**Finding the share of La replaced by Y that gives La2TaNbO8 (C2) a target volume per atom**

We search for the share of La replaced by Y that sets the volume per atom of La2TaNbO8 (C2) to 12.725 Å³ within 0.070 Å³. Each run uses PBEsol in Quantum ESPRESSO. Calculations are available only at 0, 25, 50, 75 and 100 %.

We start at 25 %. This gives 13.133 Å³. The result lies above the target. A second run at 75 % is needed to find the direction. It yields 12.405 Å³.

We draw a straight line through the last two results. It reaches the target at about 53 %. At 50 %, the nearest option, we obtain 12.774 Å³. With this result inside the tolerance, the search stops.